## Finding the shear strain between [100] and [010] that gives NiPdIr2Si4 (Pm) the wanted mean nearest-neighbour distance

We're searching for the shear strain between [100] and [010] that gives NiPdIr2Si4 (Pm) a mean nearest-neighbour distance of 2.3871 Å, plus or minus 0.0008 Å, by running PBE in the unnamed code at several settings. The set of possible runs is limited to 0, +1.5, +3 and +4.5 %.

At 0 %, the first calculation comes out at 2.3925 Å. So the opening run was at the edge of the range, and it gave too high a value. There is no room to go further out, which means every remaining candidate is on one side. We take +3 % next and get 2.3845 Å. A straight line through the last two results hits the target at roughly +2.0 %. The nearest setting to that is +1.5 %, which gives 2.3887 Å. The search ends without a match. Settings +1.5 % and +3 % are neighbours, and the target of 2.3871 Å lies between their results, but neither result is within the tolerance. The closer of the two is +1.5 %, at 2.3887 Å. Drawing a straight line between the two results, the target would be reached at about +2.1 %.